The biaxial strain in the (001) plane is sought at which SiO2 (rutile) has a density of 4.199 g/cm³, to within 0.010 g/cm³. The density is calculated with PBE using the unnamed code. Runs can be performed at -2, -1, 0, +1 and +2 %, and at no other setting.

The first run, at 0 %, gives 4.133 g/cm³.

It is known that stretching a crystal usually lowers its density. As the value was too low, the search moved to −2 %, and the result was 4.256 g/cm³.

A straight line through the last two runs reaches the target at about −1.1 %. The nearest available setting is −1 %, which gives 4.194 g/cm³.

This is within the tolerance, and the search was stopped after three runs.